We want a volume per atom of 13.12 Å³ for Al7Co2Cu3Ru2 (P4mm), within 0.02 Å³. The setting to change is the biaxial strain in the (001) plane. All runs are PET-OMat-S calculations in UPET. Only a fixed set of settings can be used. These are 0, +0.8, +1.6 and +2.4 %.

The first run, at 0 %, gives 12.91 Å³. The last run gives a value that is too low. The next setting follows from the fact that stretching a crystal usually gives it more volume. It is +1.6 %, and it gives 13.11 Å³. This is close enough to 13.12 Å³. The search ends after two runs.